**Picking from films that contain aluminium by ionisation energy**

10 films that contain aluminium. Looking for an ionisation energy of 5.048 eV (within 0.100 eV). One calculation per candidate, PBE in SIESTA. Note on geometry. Relaxed earlier with PBEsol, a different method. The table lists the band gap for each candidate. These values come from earlier calculations.

| candidate | crystal structure | film | band gap (eV) |
|---|---|---|---|
| Al2BN3(10-10) | – | 8 Å, B at the surface | 3.352 |
| AlGa4N5(100) | I-4 | 3.5 Å | 1.058 |
| AlAs(11-20) | wurtzite | 6.0 Å | 0.989 |
| Sc3AlInN5(110) | I4mm | 6.7 Å | 0.994 |
| ScAlO3(11-20) | R3c | 5.1 Å | 3.688 |
| GaAlAs2(010) | Pmc2_1 | 13.8 Å | 1.374 |
| ScAl2N3(10-10) | – | 8 Å, Sc at the surface | 1.938 |
| Al2O3(001) | C2/m | 10.9 Å | 2.829 |
| AlP(110) | – | 10 Å, P at the surface | 0.955 |
| TaAlO4(010) | Pbcn | 16.9 Å | 3.207 |

Earlier results on films that contain aluminium: band gap and ionisation energy mostly rise together. A larger band gap usually means a higher ionisation energy. This guides which candidate to try.

First calculation, ScAlO3(11-20): 6.341 eV. The value is too high. With a smaller band gap of 2.829 eV, Al2O3(001) is next and gives 6.622 eV. Wrong direction with Al2O3(001), despite its band gap. Keep searching. Over target, so smaller band gap next. Candidate AlGa4N5(100), band gap 1.058 eV. Result: 5.131 eV. This crystal is the one we wanted. Search done after three runs.